**Pressure and the lattice parameter c of Sb4Te3S3 (C2/m)**

The task is to locate the pressure for which the lattice parameter c of Sb4Te3S3 (C2/m) equals 6.8823 Å, with a tolerance of 0.0070 Å. All runs use PET-OMat-S+D3(BJ) in UPET 0.3.1. Because the runs were restricted to 0, 1, 2 and 3 GPa, intermediate settings are not considered here.

The search begins at 3 GPa, where the result is 6.7908 Å.
Given that pressure usually shortens the lattice parameters, and that the present value is too low, the setting 2 GPa follows. Its result is 6.8351 Å.
A linear estimate based on the last two results gives about 0.9 GPa. At 1 GPa, the nearest available setting, the value is 6.8867 Å.
In total three runs were needed, as this result falls within the tolerance.

In order of execution, the runs are summarized in the table below.

| pressure (GPa) | c (Å) |
|---|---|
| 3 | 6.7908 |
| 2 | 6.8351 |
| 1 | 6.8867 |